# Determination of the share of S replaced by Br that yields a target distance to the site's neighbours in Zn2GaCuS4 (I-42m)

For Zn2GaCuS4 (I-42m), the share of S replaced by Br is sought that yields a distance to the site's neighbours of 2.601 Å, with a tolerance of 0.010 Å. Answers are obtained from LDA calculations carried out with CP2K 2026.2. The available runs are restricted to settings of 0, 6.25, 12.5 and 25 %.

The search starts at 12.5 % and returns 2.569 Å. The result falls short of the target. As the direction of the dependence is not yet known, a further run at 0 % is performed, yielding 2.281 Å. Since the previous step led away from the target, the next calculation is placed on the other side, at 25 %, yielding 2.606 Å. This value lies within the tolerance, and the search therefore ends after three runs. Between the runs, a value of exactly 2.601 Å is expected near 23.31 %.